Among 11 crystals that contain cadmium, the aim is a band gap of 2.8 eV (tolerance 0.1 eV). Candidates are calculated one by one using HSEsol in VASP 6.6.1. The structures used here were obtained from an earlier relaxation with r2SCAN. The table lists each candidate with its known mean atomic mass.

| candidate | structure | mean atomic mass (u) |
|---|---|---|
| Cd4Hg2SeS5 | P3m1 | 90.8 |
| Cd2TeS | P4/mmm | 96.1 |
| Cd3Bi2 | Pn-3m | 151.0 |
| CdGeP2 | I-42d | 61.7 |
| CdCu2SnTe4 | I-42m | 108.6 |
| Zr5CdPb3 | P6_3/mcm | 132.2 |
| CdCu2SnO4 | C2/m | 52.8 |
| CdSn4Te3S2 | I4mm | 103.4 |
| Mg3Cd2Se2S3 | R3m | 55.2 |
| Cd4PbSe2S3 | I4mm | 91.1 |
| Cd8Te6SeS | Pmm2 | 111.0 |

Prior data on crystals that contain cadmium link a higher mean atomic mass with a smaller band gap in most cases. This relation directs the search.

For Cd8Te6SeS, the first candidate, the band gap comes out as 1.2 eV. The result falls short of the target. We turn to Mg3Cd2Se2S3, whose mean atomic mass is lower at 55.2 u, and obtain 2.8 eV. After two runs, this crystal is identified as the one sought.